# A target band gap among crystals of space group Cmc2_1

Target: a band gap of 4.515 eV, give or take 0.100 eV. Candidates: 11 crystals of space group Cmc2_1. Method: PBEsol in VASP, one crystal per run.

From earlier calculations, the formation energy of each candidate is already known:

| candidate | formation energy (eV/atom) |
|---|---|
| Na2NiO2 | -1.24 |
| Al3As2N | -0.67 |
| MgZrTiO5 | -3.21 |
| Mg3Hf2O7 | -3.16 |
| MgCd2Se2S | -0.82 |
| Y3AlO6 | -3.56 |
| AlGa2P3 | -0.45 |
| Sr2YInSe5 | -1.61 |
| Mg2CdSe2S | -1.04 |
| WP2 | -0.48 |
| ScTaO4 | -3.16 |

For crystals of space group Cmc2_1, earlier results point one way: a higher formation energy mostly comes with a smaller band gap. The choice of candidate follows this.

First candidate: AlGa2P3. Its band gap comes out at 1.494 eV.

Too low. So next a crystal with a lower formation energy: Mg3Hf2O7, whose formation energy is -3.16 eV/atom. It gives 4.472 eV.

That matches the target of 4.515 eV, so this crystal is the one, found after two runs.